Finding a target maximum zone-centre phonon frequency without LO shift among crystals that contain vanadium

We calculate the maximum zone-centre phonon frequency without LO shift of 12 crystals that contain vanadium one after another, with PBEsol in the unnamed code, until one lands within 20.0 cm⁻¹ of 831.5 cm⁻¹. The mean atomic mass of each candidate, known beforehand, appears below.

| candidate | mean atomic mass (u) |
|---|---|
| LaYV2O8 (I-4) | 38.14 |
| Ta3VS10 (Pm) | 65.31 |
| V5Sn (Cmmm) | 62.24 |
| TiTaVC3 (Imm2) | 52.63 |
| Ta2NbVC4 (P4/mmm) | 69.22 |
| TaVSi2 (P-6m2) | 72.02 |
| V3Pd2 (I4/mmm) | 73.13 |
| VW2N3 (R32) | 76.77 |
| HfVS4 (P2_1/m) | 59.61 |
| V3Pb (Pm-3n) | 90.01 |
| LuV4AgO12 (P-1) | 37.70 |
| VRuSi (half-Heusler) | 60.03 |

Among crystals that contain vanadium, earlier results show that a higher mean atomic mass mostly goes with a lower maximum zone-centre phonon frequency without LO shift. This guides the choice.

The candidate TiTaVC3 goes first and gives 699.6 cm⁻¹.

Since the value is too low, we choose LaYV2O8, whose mean atomic mass is lower at 38.14 u. Its result is 833.0 cm⁻¹.

The result for LaYV2O8 comes out at 833.0 cm⁻¹, close enough to 831.5 cm⁻¹, and ends the search.